Which of 13 crystals that contain bismuth has an elastic constant C11 of 175.4 GPa, within 6.0 GPa? The elastic constant C11 is calculated for one candidate at a time with SevenNet-0 in SevenNet. Earlier calculations give the formation energy of each candidate, as listed below.

| candidate | structure | formation energy (eV/atom) |
|---|---|---|
| LiBiTe2 | R-3m | -0.56 |
| MgRuBiP | R3m | -0.15 |
| LaScAlBiO6 | R3 | -2.70 |
| HfPtBi | I4mm | -0.55 |
| InNi2AuBi | P3m1 | -0.04 |
| CuBiTe2 | R-3m | -0.11 |
| NaYBi | I4/mmm | -0.49 |
| Li2NbBiO6 | R-3 | -1.83 |
| LiBiO3 | R-3c | -1.22 |
| Li2Cu4BiAsO8 | P4mm | -1.08 |
| CuBiO3 | R-3c | -0.81 |
| Na6BiSb | P-6m2 | -0.41 |
| LiZr2BiO6 | R3 | -2.60 |

Earlier results for crystals that contain bismuth show that those with a higher formation energy mostly have a lower elastic constant C11. This guides the choice of the next candidate. The first candidate is Li2Cu4BiAsO8, with an elastic constant C11 of 77.2 GPa. Since the value is too low, the search turns to a lower formation energy, choosing LaScAlBiO6 (-2.70 eV/atom). It gives 236.8 GPa. A straight line through the last two results puts the target at a formation energy of about -2.08 eV/atom. Among the crystals left, Li2NbBiO6 comes nearest, at -1.83 eV/atom, and gives 172.0 GPa. This crystal is the one that was looked for, so the search ends after three runs.